This entry searches 13 crystals of space group R3m for one with a maximum zone-centre phonon frequency without LO shift of 152 cm⁻¹, within 10 cm⁻¹. Each candidate is calculated in turn with PBE+D3(BJ) in VASP. Here are the candidates together with their volume per atom, as found in earlier calculations.

| candidate | volume per atom (Å³) |
|---|---|
| As2Te2O | 21.198 |
| Bi2Sb2Te3S3 | 28.290 |
| Bi2Te2Se | 31.648 |
| VBiC2 | 16.476 |
| Bi2Te2S | 30.538 |
| SiPbSb2 | 34.792 |
| As2Te2Se | 25.181 |
| Al2AsP | 21.464 |
| ScSbSe3 | 24.698 |
| LiInNCl | 15.413 |
| GaS | 21.391 |
| SbAsTeSe2 | 25.687 |
| As2Te2S | 24.049 |

Among crystals of space group R3m, a larger volume per atom has mostly gone with a lower maximum zone-centre phonon frequency without LO shift in earlier results. That is a useful guide for picking the next candidate.

The first candidate is As2Te2Se, and its maximum zone-centre phonon frequency without LO shift comes out as 209 cm⁻¹. That is above the target. Next comes Bi2Sb2Te3S3, with a larger volume per atom of 28.290 Å³, and it gives 240 cm⁻¹. The result for Bi2Sb2Te3S3 moved away from the target, against the rule of thumb, so the volume per atom is not all that counts. The search goes on. To bring the value down, a crystal with a larger volume per atom is needed. Bi2Te2Se, with a volume per atom of 31.648 Å³, gives 152 cm⁻¹. This is the crystal that was being looked for, so the search ends here.